**Biaxial strain in the (0001) plane needed for the target density of CdS (wurtzite)**

At which biaxial strain in the (0001) plane does the density of CdS (wurtzite) come to 4.51 g/cm³, within 0.01 g/cm³? We answer this with PBE calculations in VASP 6.6.1. Calculations can be run at -0.75, 0, +0.75 and +1.5 % and at no other settings.

At 0 %, the first run gives 4.59 g/cm³. So far the result is too high, and stretching a crystal usually lowers its density. The search therefore moves to +0.75 %, giving 4.56 g/cm³.

By a straight line through the last two points, the target lies near +2.00 %. At +1.5 %, the closest available, the result is 4.52 g/cm³. The result meets the target of 4.51 g/cm³ within tolerance, and the search is complete.